Finding the thickness of a film with (10-10) faces that gives Al2In (CdI2 type) the wanted surface energy

Question: at which thickness of a film with (10-10) faces does Al2In (CdI2 type) reach a surface energy of 0.47 J/m², to within 0.01 J/m²? The answer comes from PBE calculations run in VASP 6.6.1. The available runs cover 8, 10.6, 13.3 and 15.9 Å, and nothing in between or beyond.

A first calculation at 15.9 Å comes out at 0.22 J/m².

At the end of the range, the first run gave a value that is too low. That leaves settings on one side only. Next is 13.3 Å, which gives 0.26 J/m².

That moved toward the target but fell short, so we continue to 10.6 Å and get 0.34 J/m².

The direction was right, the distance not yet. The next run, at 8 Å, gives 0.47 J/m².

It is within the tolerance, so the search is done after four runs.